## A target band gap among crystals that contain tin

The aim is to find, among 10 crystals that contain tin, one with a band gap of 0.614 eV (tolerance 0.100 eV). Each candidate is calculated in turn with HSE06+D3(BJ) in VASP 6.6.1. The geometries come from an earlier r2SCAN relaxation.

The known mean atomic mass of each candidate:

| candidate | mean atomic mass (u) |
|---|---|
| MgSnO3 (R32) | 38 |
| ZnSnO3 (R32) | 46 |
| CdSnO3 (R32) | 56 |
| CsSnCl3 (cubic perovskite) | 72 |
| SiGeSn (Cm) | 73 |
| SrSnO3 (cubic perovskite) | 51 |
| CuSnO3 (R32) | 46 |
| BeSnAs2 (I-42d) | 69 |
| CsSnI3 (P4/mbm) | 126 |
| CdSnAs2 (I-42d) | 95 |

Following earlier results for crystals that contain tin, in which a higher mean atomic mass mostly came with a smaller band gap, the choice is made accordingly.

The search begins with CdSnO3, at 2.061 eV. Too high. Next is CdSnAs2, with the higher mean atomic mass of 95 u, giving 0.235 eV. Since the value is too low, we pick SiGeSn with its lower mean atomic mass (73 u) and obtain 0.668 eV. The target, 0.614 eV, is met within tolerance, so the search ends with this crystal after three runs.